The goal is a band gap of 1.53 eV, with a tolerance of 0.09 eV, among 12 sheets that contain bromine. We work through them one by one with rev-vdW-DF2 calculations in VASP.

Earlier calculations give us the mean nearest-neighbour distance for each candidate. They are collected here:

<table>
<tr><th>candidate</th><th>form</th><th>mean nearest-neighbour distance (Å)</th></tr>
<tr><td>MnZnBr4</td><td>2 layers</td><td>2.65</td></tr>
<tr><td>FeBr2</td><td>turned 180°, Br over Br</td><td>2.60</td></tr>
<tr><td>La2GeBr2</td><td>single layer</td><td>3.07</td></tr>
<tr><td>CrGaS2Br2</td><td>2 layers</td><td>2.45</td></tr>
<tr><td>Ni2BrCl3</td><td>2 layers</td><td>2.41</td></tr>
<tr><td>In2IBr</td><td>2 layers</td><td>3.13</td></tr>
<tr><td>PdBr2</td><td>3 layers</td><td>2.64</td></tr>
<tr><td>Fe2PBr</td><td>single layer</td><td>2.36</td></tr>
<tr><td>GeIBr</td><td>single layer</td><td>2.90</td></tr>
<tr><td>CrBr3</td><td>2 layers</td><td>2.50</td></tr>
<tr><td>PbIBr</td><td>4 layers</td><td>3.12</td></tr>
<tr><td>ZrPbBr6</td><td>3 layers</td><td>2.69</td></tr>
</table>

Among sheets that contain bromine, a larger mean nearest-neighbour distance has mostly gone with a larger band gap in earlier results, so we can use the mean nearest-neighbour distance as a guide. The first candidate is FeBr2, which gives 0.00 eV. The result is below the target, so we pick a crystal with a larger mean nearest-neighbour distance, namely La2GeBr2 at 3.07 Å, and get 0.44 eV. Too low. We go to a larger mean nearest-neighbour distance and take In2IBr, whose mean nearest-neighbour distance is 3.13 Å. That gives 1.47 eV. That meets the target of 1.53 eV within the tolerance, so this crystal is the answer. The search took three runs.